## Which of the crystals that contain magnesium meets a set band gap

This search looked for a band gap of 5.0 eV, within 0.2 eV, among 10 crystals that contain magnesium. The band gap was computed candidate by candidate with revPBE in GPAW 26.7.0. The crystal structures had been relaxed with PBE before these calculations. The candidates and their known mean atomic masses are listed below.

| candidate | mean atomic mass (u) |
|---|---|
| BaSrMg4As4 (P-3m1) | 62.2 |
| MgCdTeS (R3m) | 74.1 |
| SrMgSO (R3m) | 40.0 |
| Ba3Mg2Hf3Bi10 (Amm2) | 171.4 |
| MgPbS2 (I4/mcm) | 73.9 |
| Mg3ZnO4 (I4/mmm) | 25.3 |
| MgMnSe2 (Cm) | 59.3 |
| MgHfO3 (C2/m) | 50.2 |
| BaNa2MgP2O8 (P-3) | 28.4 |
| MgSiO3 (R32) | 20.1 |

Earlier data on crystals that contain magnesium linked a higher mean atomic mass with a smaller band gap in most cases. This relation, limited to crystals that contain magnesium, directed the search.

1. The first calculation, for MgMnSe2, returned 1.0 eV.
2. Too low. A lower mean atomic mass was sought, and MgSiO3, at 20.1 u, gave 5.0 eV.

With this result inside the tolerance, the crystal was identified and no further candidates were examined. The search used two runs.